One at a time, 11 crystals that contain chlorine are calculated with PBE+D3(BJ) in Quantum ESPRESSO until one reaches a minimum direct gap of 4.34 eV, within 0.20 eV. Before these calculations, all structures had been relaxed with PBE.

Known mean atomic masses of the candidates:

```
candidate  structure  mean atomic mass (u)
Li4AgCl5        R-3m                    31
CsRbClF         P4mm                    68
Li2ClF        P4/mmm                    17
Cs2SnCl6       Fm-3m                    66
Cs3BrCl2        Immm                    92
Ag6TeSCl2         C2                    88
RbClO3           R3m                    34
CsBa2PCl2      P-6m2                    85
RbBa2PCl2      P-6m2                    77
BaCSNCl       P2_1/m                    46
LiCl        wurtzite                    21
```

Within crystals that contain chlorine, earlier results indicate that the minimum direct gap is mostly smaller where the mean atomic mass is higher. This guides which candidate comes next.

First calculated is RbClO3: 5.28 eV. A higher mean atomic mass should lower the result, so BaCSNCl (46 u) follows and gives 4.21 eV. With this result, the crystal sought is found after two runs.